Among 14 crystals of space group Pm, one is sought whose band gap equals 2.84 eV within 0.10 eV. Each candidate is calculated in turn with HSE06 in the unnamed code. Structural relaxation was done separately, with r2SCAN, before the properties were calculated. Before the search, the mean atomic mass of all candidates is known. The values are given below.

```
candidate	mean atomic mass (u)
TaNbV2O10	38.3
Li2YSbTeSe3	73.6
Si3GeSn2N8	36.2
HfMoO5	50.6
TaNbSb2O10	48.4
HfWO5	63.2
HfTi2RuO8	41.9
TaNbBi2O10	60.8
Li2YSbTe3Se	85.8
HfTi2TaO8	48.6
SiGe3Sn2N8	42.5
Al3GaSb2AsP	62.5
Si5SnAs8	61.3
ZrTi3O8	30.2
```

For crystals of space group Pm, earlier results show a general trend: where the mean atomic mass is higher, the band gap is mostly smaller. This trend guides the choice.

For the first candidate, Li2YSbTe3Se, the calculated band gap is 1.33 eV.

This is too low, so the next candidate should have a lower mean atomic mass: Al3GaSb2AsP, with 62.5 u. It gives 1.41 eV.

The value falls short of the target. The next choice is SiGe3Sn2N8, which has a lower mean atomic mass of 42.5 u, and the calculation gives 2.81 eV.

Since this result is within the tolerance of the target value, the search among the candidates is complete.